## Density as a selection criterion for crystals of space group R-3m

This section describes a search among 12 crystals of space group R-3m for a density of 7.046 g/cm³, with a tolerance of 0.100 g/cm³. Calculations are performed with SevenNet-0 in SevenNet, one candidate at a time.

The following table gives the known mean atomic mass of every candidate.

| candidate | mean atomic mass (u) |
|---|---|
| AlSn | 72.85 |
| BaPbBr2F2 | 90.39 |
| Cs2Al2SO3 | 49.98 |
| CoIr | 125.58 |
| AgBiS2 | 95.24 |
| GdScTe2 | 114.35 |
| BaPbI2F2 | 106.05 |
| Rb2ZnSeSO6 | 40.30 |
| Zr3Sn3N8 | 52.99 |
| SrPbS2 | 89.73 |
| BaPbCl2F2 | 75.57 |
| CoIrRu2Si8 | 56.50 |

Candidates are selected using a trend found in earlier results for crystals of space group R-3m: those with a higher mean atomic mass mostly have a higher density.

The calculation of Cs2Al2SO3 is carried out first and gives 3.954 g/cm³. The last result falls short of the target. A candidate with a higher mean atomic mass is therefore calculated: BaPbCl2F2 (75.57 u), which yields 4.705 g/cm³. A higher mean atomic mass is sought in the next candidate because the last result lies below the target. This leads to AgBiS2, with 95.24 u, which gives 6.992 g/cm³. The target is thereby met within the tolerance, and this crystal is taken as the one looked for.